Among 11 crystals with the Heusler structure, which reaches a volume per atom of 15.18 Å³ to within 0.30 Å³? UPET calculations with PET-OMat-S, one candidate at a time, will tell.

For all candidates, the mean atomic mass is known in advance:

| candidate | mean atomic mass (u) |
|---|---|
| Cd2AgAu | 132.4 |
| VAlCo2 | 48.9 |
| LiNi2Ge | 49.2 |
| NbCo2Ag | 79.7 |
| AlNi2W | 82.1 |
| Al2CoRu | 53.5 |
| LiMg2Tl | 65.0 |
| Sc2ZnGa | 56.3 |
| MgIr2Si | 109.2 |
| CuAgPd2 | 96.1 |
| AlNi2Ag | 63.1 |

Guide for the choice: in earlier results for crystals with the Heusler structure, the volume per atom was mostly larger where the mean atomic mass was higher. LiNi2Ge comes first and gives 11.37 Å³. Below the target. Next is AlNi2W, whose mean atomic mass is higher at 82.1 u, with a result of 12.87 Å³. Too low, so next comes a crystal with a higher mean atomic mass: CuAgPd2, at 96.1 u. It gives 15.18 Å³. It meets the target 15.18 Å³, and the search ends with this crystal.